### A crystal with a prescribed change in volume per atom from among hafnium-doped crystals that contain oxygen

The question here is which of 8 hafnium-doped crystals that contain oxygen has a change in volume per atom of 1.700 %, to within 0.200 %. I calculated the change in volume per atom of the candidates one after another with PET-OMat-S, using UPET. From earlier calculations, I compiled the distance to the site's neighbours of all candidates, as listed below.

| candidate | crystal structure | defect | mean distance to neighbours (Å) |
|---|---|---|---|
| Li2NbBiO6 | R3 | Hf-doped, cell of 40 atoms | 2.10 |
| TiO2 | I4/m | Hf-doped, cell of 36 atoms | 2.00 |
| Y2Ge2O7 | C2/m | Hf-doped, cell of 33 atoms | 2.10 |
| NbVO5 | Cm | Hf-doped, cell of 28 atoms | 2.08 |
| La2TiZnO6 | R-3 | Hf-doped, cell of 30 atoms | 2.10 |
| LaAgO2 | R-3m | Hf-doped, cell of 28 atoms | 2.13 |
| TiCoO3 | R-3 | Hf-doped, cell of 40 atoms | 2.09 |
| La4Ti3O12 | R-3 | Hf-doped, cell of 38 atoms | 2.13 |

Within hafnium-doped crystals that contain oxygen, earlier calculations show that the change in volume per atom mostly moves against the distance to the site's neighbours, such that a larger distance to the site's neighbours means a smaller change in volume per atom. The search followed this trend.

I began with Hf-doped NbVO5 and found a change in volume per atom of -0.548 %.

With the result too low, I selected Hf-doped TiO2, which has a smaller distance to the site's neighbours of 2.00 Å. It yielded 1.786 %.

At 1.786 %, the 1.700 % target is met by Hf-doped TiO2. In all, the search required two runs.